Target band gap of AlGe2SbS5 (single layer): determination of the biaxial strain in its plane

Target: a band gap of 0.826 eV for AlGe2SbS5 (single layer), within 0.010 eV, set by biaxial strain in its plane. Runs use PBE in CP2K. The accessible settings are limited to -1.6, -0.8, 0, +0.8 and +1.6 %.

The first run, at 0 %, gives 0.726 eV. The result falls short of the target, and one run cannot show the way, so a run at +1.6 % follows. It yields 0.853 eV. The results at 0 % and +1.6 % bracket the target. A run at +0.8 %, between them, gives 0.827 eV. The result is within the tolerance, so the search stops here, after three runs. Interpolation between the runs puts exactly 0.826 eV at about +0.792 %.